At which biaxial strain in the (100) plane does the density of Sr2ZrNbO6 (I4/m) come to 5.422 g/cm³, within a tolerance of 0.020 g/cm³? Calculations with PBE, carried out in VASP, are used to answer this. Runs were possible at -2.4, -1.2, 0, +1.2 and +2.4 % only, and the discussion below is confined to these settings.

Beginning at −1.2 %, the first run returns 5.562 g/cm³. At 0 %, the calculation gives 5.485 g/cm³. This setting was selected because the preceding value was too high and because stretching a crystal usually lowers its density. A linear estimate based on the last two runs places the target near +1.0 %. The closest setting that can be used is +1.2 %, and there the result is 5.410 g/cm³. This is sufficiently close to the target value of 5.422 g/cm³, and the search ends here.